# ZrTaNb2N4 (P-6m2): volume per atom as a function of strain along [0001] under uniaxial stress

This entry seeks the strain along [0001] under uniaxial stress at which ZrTaNb2N4 (P-6m2) has a volume per atom of 10.86 Å³. A deviation of 0.02 Å³ is accepted. The runs use r2SCAN in VASP. Only the settings -3, -1.5, 0, +1.5 and +3 % are available for runs.

At 0 % the result is 10.95 Å³. The value so far is too high. It is known that stretching a crystal usually gives it more volume. The next setting is chosen on the side this points to. That setting is -3 %. It gives 10.76 Å³.

A straight line through the last two runs reaches the target at about -1.4 %. The nearest available setting is -1.5 %. It gives 10.85 Å³. The result matches the target of 10.86 Å³ within the tolerance. The search stops after three runs.